The target is an effective electron mass of 0.631 mₑ, within 0.010 mₑ. There are 11 crystals that contain boron to choose from. Candidates are calculated one by one, using r2SCAN in GPAW. For each candidate, the minimum direct gap has already been calculated. The values are collected below.

```
candidate         minimum direct gap (eV)
RbZn2BH2O3 (R32)                    4.809
Y2AlBN4 (Cm)                        2.559
NaBF4 (Cmcm)                        9.336
Al3BN4 (P-43m)                      4.013
MgB2H8 (P4_2nm)                     5.841
BaAl2B2O7 (R32)                     5.299
BPO4 (I-4)                          8.479
Na3BN2 (P2_1/c)                     2.364
Al2GaBAs4 (Cm)                      0.549
LuBO3 (R-3c)                        6.113
Al2B3P2N3 (Cm)                      1.886
```

Earlier results cover crystals that contain boron. In them, the effective electron mass is mostly larger where the minimum direct gap is larger. This helps decide which candidate to try. The first candidate is Al2GaBAs4. Its effective electron mass comes out at 0.212 mₑ. That is too low. So the next crystal should have a larger minimum direct gap. The choice is NaBF4, with a minimum direct gap of 9.336 eV. It gives 0.628 mₑ. The search ends here. This crystal is the one sought.